For SrTiO3 (cubic perovskite), we seek the strain along [001] under uniaxial stress giving a volume per atom of 12.401 Å³, with a tolerance of 0.010 Å³, from PBE calculations carried out in the unnamed plane-wave code. Calculations are available only at 0, +1, +2 and +3 %.

Starting at 0 %, we obtain 12.200 Å³.

It is known that stretching a crystal usually gives it more volume. As the result was too low, the search moved to +2 % and obtained 12.329 Å³.

From the last two runs, a linear estimate puts the target at about +3.1 %. The closest available setting is +3 %, which gives 12.396 Å³.

This result lies within the tolerance, which ends the search after three runs.